At which thickness of a film with (110) faces does the mean nearest-neighbour distance of NbN (I4_1md) come to 2.1569 Å, within a tolerance of 0.0006 Å? To answer this, a series of PET-OMat-S calculations was run in UPET. Calculations are available only at 4.1, 5.1, 6.2 and 7.2 Å, so the answer can be given only in terms of these settings.

The first run, at 5.1 Å, gives 2.1550 Å. The value lies below the target, but one run alone cannot show which way to go, and a second run at 7.2 Å therefore follows. It gives 2.1583 Å. With the target lying between the values found at 5.1 Å and 7.2 Å, the search continues at 6.2 Å, between these two settings, where the result is 2.1568 Å. This meets the target: at 6.2 Å the value is 2.1568 Å, reached after three runs in total.